Calculations with HSE06 in VASP 6.6.1 are made one candidate at a time, to find which of 9 crystals that contain cadmium has a band gap of 4.4 eV, within 0.2 eV. The structures themselves come from an earlier relaxation with rev-vdW-DF2. Known values of mean atomic mass for all candidates are collected below.

| candidate | structure | mean atomic mass (u) |
|---|---|---|
| CdSnSe2 | P4mm | 97.27 |
| ZnCdSe2 | P-3m1 | 83.93 |
| CdSiCl6 | R3 | 44.15 |
| CdCu2Sn3O6 | P4mm | 57.64 |
| CdGe2SnO4 | I4mm | 55.05 |
| CaCdSnO3 | P4mm | 53.20 |
| CdZnS2 | P-6m2 | 60.48 |
| CdH2O2 | P-3m1 | 29.28 |
| MnCdCl4 | P2/m | 51.52 |

For crystals that contain cadmium, earlier calculations suggest that the band gap is mostly smaller when the mean atomic mass is higher. The choice of candidates follows that trend.

To begin, CdSiCl6 is calculated. Its band gap is 5.0 eV. Since the value is above the target, MnCdCl4 follows, its mean atomic mass of 51.52 u being higher. It returns 4.3 eV. This is the crystal the search was looking for, found after two runs.